**Search for a target formation energy among crystals that contain zinc**

Which of 12 crystals that contain zinc has a formation energy of -1.046 eV/atom, within 0.060 eV/atom? To answer this, the formation energy is computed for each candidate in turn, with SevenNet-l3i5 in SevenNet 0.13.0. Earlier calculations give the following values of mean nearest-neighbour distance for the candidates.

\begin{tabular}{lrr}
\hline
candidate & structure & mean nearest-neighbour distance (Å) \\
\hline
Mg3Zn4CdO8 & Pm & 2.0031 \\
LaZn & CsCl type & 3.2564 \\
Zn4GaCuO6 & P2/m & 2.0267 \\
Zn3CdO4 & Cm & 2.0294 \\
Zn5PbTe6 & P3m1 & 2.7144 \\
ZnHg2Se2S & Cm & 2.4870 \\
ZnCd3O4 & Pmm2 & 2.1503 \\
ZnAu & CsCl type & 2.7651 \\
Mg4ZnO5 & I4/mmm & 2.1261 \\
Zn4Te2SeS & Cm & 2.4835 \\
Zn6TeS5 & P3m1 & 2.3751 \\
MgZn5Cd2O8 & Pm & 2.0211 \\
\hline
\end{tabular}

Previous results for crystals that contain zinc show mean nearest-neighbour distance and formation energy rising together in most cases, those with a larger mean nearest-neighbour distance having a higher formation energy. This was used to direct the search.

The first candidate is ZnAu, with a calculated formation energy of -0.217 eV/atom.

The result lies above the target, so Zn6TeS5, whose mean nearest-neighbour distance is smaller at 2.3751 Å, is calculated next. It yields -0.717 eV/atom.

A straight line through the last two results puts the target at a mean nearest-neighbour distance of about 2.1185 Å. Of the remaining candidates, Mg4ZnO5 comes nearest, with 2.1261 Å, and gives -2.422 eV/atom.

The result lies below the target, so ZnCd3O4, whose mean nearest-neighbour distance is larger at 2.1503 Å, is calculated next. It yields -1.063 eV/atom.

This crystal is therefore the one sought.